My goal was a lattice parameter c of 7.489 Å for Ta2Nb2VN5 (C2/m), within 0.004 Å, by adjusting the pressure. I did the calculations in UPET 0.3.1 at the PET-OMAD-S level. Runs are possible only at 0, 3, 6 and 9 GPa.

My first run, at 0 GPa, gave 7.514 Å. The value so far was too high. Since pressure usually shortens the lattice parameters, I knew which side to go to, and the next run at 6 GPa gave 7.467 Å.

A linear estimate from the two latest runs gives about 3.2 GPa. The nearest available setting is 3 GPa, and there the result was 7.490 Å. This meets the target of 7.489 Å within the tolerance, and I ended the search after three runs.

The table below collects the runs described above, in the order in which I made them.

```
pressure (GPa)  c (Å)
0               7.514
6               7.467
3               7.490
```